# Search of films with (001) faces that contain phosphorus for a crystal of given ionisation energy

Which of 11 films with (001) faces that contain phosphorus has an ionisation energy of 4.43 eV, within 0.07 eV? I calculate the ionisation energy one candidate at a time with PBEsol in GPAW. I start from the mean nearest-neighbour distances of the candidates, which earlier calculations provide:

| candidate | crystal structure | film | mean nearest-neighbour distance (Å) |
|---|---|---|---|
| CuP2(001) | P2_1/c | 13.7 Å | 2.21 |
| AgP2(001) | P2_1/c | 10.7 Å | 2.26 |
| ZnP2(001) | P4_32_12 | 9.2 Å | 2.22 |
| Na3PS4(001) | I-43m | 13.8 Å | 2.34 |
| Zn3AsP5(001) | – | 14 Å, As at the surface | 2.24 |
| AlPO4(001) | P2_1 | 4.5 Å | 1.58 |
| PtP2(001) | Pa-3 | 5.7 Å | 2.21 |
| RhPSe(001) | P2_13 | 11.6 Å | 2.30 |
| Ba5P4(001) | Pnma | 8.4 Å | 2.92 |
| SrInP(001) | – | 9 Å, In at the surface | 2.69 |
| Na3AlP2(001) | Ibam | 6.7 Å | 2.58 |

I rely on a trend from earlier results for films with (001) faces that contain phosphorus: those whose mean nearest-neighbour distance is larger mostly have an ionisation energy that is lower. First, AlPO4(001): 8.27 eV. Above the target, so the next candidate should have a larger mean nearest-neighbour distance. Na3AlP2(001), at 2.58 Å, gives 4.02 eV. A straight line through the last two results puts the target at a mean nearest-neighbour distance of about 2.48 Å. Of those left, Na3PS4(001) comes nearest (2.34 Å), and it gives 5.74 eV. Outcome: no match. By my results and the rule guiding the search, the wanted mean nearest-neighbour distance lies between 2.34 Å and 2.58 Å. None of the candidates I have not yet tried falls inside those bounds. The closest was Na3AlP2(001), at 4.02 eV.